Finding a crystal with a given density among crystals that contain ruthenium

Using PBEsol in the unnamed code, we look through 13 crystals that contain ruthenium one by one for a density of 7.734 g/cm³, within 0.300 g/cm³. The mean atomic mass of all candidates is already available, as shown in the following table.

```
candidate      structure  mean atomic mass (u)
MnGaRu2          Heusler                    82
Al4RuOs           P2_1/c                    67
TiTa2RuPb4O12     I4/mmm                    77
ZrRuSi            P2_1/m                    73
VRu3            P6_3/mmc                    89
Al3CoNiRu           P3m1                    50
Al5Cu3Ru2           C2/m                    53
KLaRuO4             I4mm                    49
IrRu              P4/nmm                   147
TiTaAl2Ru4          R-3m                    86
V2CoRuGe2         Pmn2_1                    68
TiTaRuW            F-43m                   128
Ti2RuSi2          P4/mbm                    51
```

For crystals that contain ruthenium, previous results suggest that the density is usually higher when the mean atomic mass is higher. This steers the search.

Starting with MnGaRu2, the result is 10.505 g/cm³. Since the value is too high, a crystal with a lower mean atomic mass comes next. That is Al5Cu3Ru2, at 53 u, and it yields 6.732 g/cm³. The last two results, taken on a straight line, reach the target at a mean atomic mass of approximately 61 u. The candidate closest to this value is Al4RuOs (67 u), for which the result is 7.967 g/cm³. This is the crystal we were looking for, so the search ends here.